Among 9 crystals that contain magnesium, a crystal with a bulk modulus within 4.00 GPa of 37.15 GPa is sought. Each candidate is calculated in turn with PBE, using Quantum ESPRESSO 7.5. The table below lists the mean nearest-neighbour distance of each candidate from earlier calculations.

```
candidate,structure,mean nearest-neighbour distance (Å)
Mg2SiSnN4,I-4,1.8975
MgPb2SeS2,Immm,2.8277
MgTe,rock salt,2.9879
MgTlH3,cubic perovskite,2.1865
MgHgO2,P3m1,2.0532
LaMg2,cubic Laves,3.2867
MgZnO2,Cmmm,1.9679
MgO,wurtzite,1.9930
MgGeN2,R-3m,2.0991
```

For crystals that contain magnesium, earlier results indicate that the bulk modulus is mostly lower where the mean nearest-neighbour distance is larger. The choice of candidates follows this.

For the first candidate, MgPb2SeS2, the bulk modulus comes out as 54.46 GPa. Above the target, the search moves to a larger mean nearest-neighbour distance and takes MgTe (2.9879 Å). This gives 46.46 GPa. A linear estimate from the last two results places the target near a mean nearest-neighbour distance of 3.1743 Å. The closest remaining candidate is LaMg2, at 3.2867 Å, with 36.15 GPa. This crystal satisfies the tolerance and is the one looked for, and the search concludes after three runs.